The aim of this search is the pressure that brings the lattice parameter b of FeC5O5 (C2/c) to 6.664 Å within 0.020 Å. All runs use r2SCAN+D3(BJ) in the unnamed plane-wave code. My runs are restricted to 0, 1.5, 3 and 6 GPa.

I started at 1.5 GPa, which gives 6.442 Å.

The value so far was too low. Since pressure usually shortens the lattice parameters, I moved to 0 GPa, on the side this points to, and obtained 6.652 Å.

With that, the target of 6.664 Å is met within the tolerance, after two runs in total.